# Ag (fcc): volume per atom against pressure

We search for the pressure that brings the volume per atom of Ag (fcc) to 16.277 Å³. The tolerance is 0.030 Å³. All runs use MEAM in LAMMPS. Runs are possible only at 0, 1.5, 3 and 4.5 GPa.

We start at 0 GPa. The result is 16.891 Å³. So far the result is too high. Since pressure lowers the volume per atom, the next run uses 3 GPa. The result is 16.462 Å³.

The last two runs, joined by a straight line, hit the target near 4.3 GPa. The closest available setting is 4.5 GPa, which gives 16.272 Å³. This falls within the tolerance of the target value, 16.277 Å³. The search ends after three runs.